Calculations with PBE+D3 in CP2K determine at which biaxial strain in the (100) plane the volume per atom of CdCu2SnO4 (C2/m) reaches 13.757 Å³, to within 0.040 Å³. Calculations are available only at -3.6, -2.4, -1.2 and 0 %.

Starting at 0 %, the value is 14.507 Å³.

It is known that stretching a crystal usually gives it more volume. The value so far is too high, so the search continues with −1.2 %, which yields 14.262 Å³.

By a linear estimate the target lies at about −3.7 %. The run at −3.6 %, the nearest setting, gives 13.763 Å³.

This is within the tolerance, so the search ends.

The runs, in the order performed, are as follows.

```
strain (%)  volume per atom (Å³)
0                         14.507
−1.2                      14.262
−3.6                      13.763
```